Calculations with PBEsol in Quantum ESPRESSO are used to find which of 14 crystals that contain cadmium has a Fermi velocity of 10.667 ×10⁵ m/s. Candidates are taken one by one, and a deviation of up to 0.400 ×10⁵ m/s is accepted. Earlier calculations give the mean nearest-neighbour distance for each candidate, as listed below.

| candidate | structure | mean nearest-neighbour distance (Å) |
|---|---|---|
| CdSnS2 | P4/mmm | 2.7757 |
| InCd | P4/nmm | 3.0957 |
| CdHgS2 | P4/mmm | 2.7167 |
| Cd2Au | antifluorite | 2.7843 |
| CdAgSb | half-Heusler | 2.8346 |
| CdCuSe2 | R3m | 2.4299 |
| CdCo2Ge | Heusler | 2.5547 |
| HgCdTe2 | P4/mmm | 2.9893 |
| Al2Cd | CdI2 type | 2.8646 |
| Cd2AsBr | P-6m2 | 2.8386 |
| LiMgCdPd | F-43m | 2.7716 |
| CdSiN2 | R-3m | 1.7983 |
| Mg2CdAu | Heusler | 2.8857 |
| CdAu | CsCl type | 2.8744 |

Among crystals that contain cadmium, a larger mean nearest-neighbour distance mostly goes with a higher Fermi velocity, according to earlier results. The search uses this as a guide.

The search starts with Cd2AsBr, which gives 4.588 ×10⁵ m/s.

The value lies below the target, so the next candidate needs a larger mean nearest-neighbour distance. InCd, with 3.0957 Å, gives 10.831 ×10⁵ m/s.

This crystal meets the target, which ends the search after two runs.